**Which of the crystals of four elements meets a target effective hole mass?**

The aim is to identify, from 11 crystals of four elements, a crystal whose effective hole mass equals 1.721 mₑ with a tolerance of 0.070 mₑ. Candidates are calculated one after another with PBEsol in VASP.

The candidates are listed below together with their band gap, as obtained in earlier calculations.

```
candidate      structure  band gap (eV)
Cs2In2Br3Cl3        Fmm2            0.8
Ti3ZnCdO8            R3m            1.9
AlIn2As2P             Pm            0.4
AlGaAsN       I2_12_12_1            1.1
LiAgSe3C              Cc            0.8
SiGeSn2O6             R3            2.0
LaSc2BiO6            R32            1.8
Al6Sb2As3P            Pm            0.6
YSc2Ga2N5           Immm            0.8
Al5GaP2N4           P31m            0.9
Cs2RbAsBr6         Fm-3m            2.9
```

Previous results for crystals of four elements reveal a positive correlation: those with a larger band gap mostly exhibit a larger effective hole mass. This informs the order of evaluation. For the first candidate, AlIn2As2P, the calculated effective hole mass is 0.091 mₑ. Since the result lies below the target, the next candidate should have a larger band gap. The choice is LaSc2BiO6 (1.8 eV), giving 3.040 mₑ. From a linear estimate through the last two points, the target should lie at a band gap of approximately 1.2 eV. We therefore calculate AlGaAsN (1.1 eV), the nearest remaining candidate, obtaining 1.674 mₑ. Agreement with 1.721 mₑ is achieved within the tolerance, identifying this crystal as the one sought.